Identifying, among crystals of space group P2/m that contain tungsten, a crystal of given density of states near the Fermi level

The aim is to identify, among 11 crystals of space group P2/m that contain tungsten, a crystal whose density of states near the Fermi level is 0.64 states/eV per atom within 0.03 states/eV per atom. Candidates are calculated sequentially with SCAN, using VASP. Before these calculations, all structures were relaxed with PBEsol. The mean atomic mass of each candidate is already known and is listed below.

```
candidate  mean atomic mass (u)
Cr7W                      68.48
Fe3WSb4                  104.80
TaNbW2                   160.38
Ti2TaNbW4                138.12
Ta7W                     181.31
WMo5                     110.60
ZrTi2WN4                  53.35
WMo7                     106.94
Cr3WSb4                  103.36
WMo3                     117.92
Mn3WSb4                  104.46
```

Earlier results for crystals of space group P2/m that contain tungsten show that those with a higher mean atomic mass mostly have a higher density of states near the Fermi level. This guides the choice of candidates. The first candidate is Ti2TaNbW4, with a calculated density of states near the Fermi level of 1.08 states/eV per atom. This is above the target, so a crystal with a lower mean atomic mass is taken next: Cr7W, with a mean atomic mass of 68.48 u. It gives 0.63 states/eV per atom. The result agrees with the target of 0.64 states/eV per atom within the tolerance, and this crystal is therefore the one that was sought.